At which pressure does the Fermi velocity of MgAg (CsCl type) reach 12.828 ×10⁵ m/s? A deviation of 0.010 ×10⁵ m/s is allowed. The runs use PBEsol in GPAW. The settings at which a calculation may be performed are restricted to 0, 4, 8 and 12 GPa.

At 0 GPa, the first run yields 12.709 ×10⁵ m/s.

An end setting was tried first, and the value was too low. The remaining settings all lie on one side of it. Next comes 4 GPa, which gives 12.825 ×10⁵ m/s.

The value is close enough to the target. No further runs are needed.